Calculations with LDA in SIESTA are used to find out at which biaxial strain in the (001) plane the strain normal to the plane of HfO2 (Pca2_1) equals −0.89 %, to within 0.10 %. Calculations are possible at -1.5, -0.75, +0.75 and +1.5 %. Settings in between these values are not covered.

The search starts at −0.75 %, where the result is 0.53 %. The current result is too high. Since a crystal that is stretched in a plane usually gets thinner across it, the next setting is chosen on the side that corrects this, which is +0.75 %. It gives −0.49 %. From the last two runs, a linear estimate puts the target at about +1.34 %. The run is made at +1.5 %, the nearest available setting, and gives −0.94 %. This result is within the tolerance, so the search ends here.